Dependence of the volume per atom of ZrCrN2 (P4/mmm) on biaxial strain in the (001) plane

The search determines the biaxial strain in the (001) plane at which the volume per atom of ZrCrN2 (P4/mmm) reaches 10.63 Å³ to within 0.02 Å³, using PBEsol calculations in GPAW. Values exist only at 0, +0.75, +1.5 and +2.25 %, with no intermediate settings.

The first run, at 0 %, gives 10.49 Å³. With the current value too low, the search moves to +0.75 %, because stretching a crystal usually gives it more volume. This setting gives 10.62 Å³. This meets the target within the tolerance and concludes the search.